The task is to pick from 10 crystals of the ReO3 type the one whose lattice parameter a comes within 0.0600 Å of 4.2036 Å. Calculations with PBE in VASP are run for one candidate at a time.

The table below gives the mean atomic mass of each candidate, which is known in advance.

```
candidate  mean atomic mass (u)
SnO3                         42
Sc3Ir                        82
AlC3                         16
B3As                         27
GaSb3                       109
Te3O                        100
InSb3                       120
Mo3H                         72
SnCl3                        56
Zn3O                         53
```

Among crystals of the ReO3 type, earlier results show that a higher mean atomic mass mostly goes with a larger lattice parameter a. This trend helps us decide which candidate to try next. First we calculate AlC3 and obtain a lattice parameter a of 3.9320 Å. This is too low, so we turn to a crystal with a higher mean atomic mass: B3As, whose mean atomic mass is 27 u. It gives 4.1753 Å. The result meets the condition, so this is the crystal sought, found after two runs.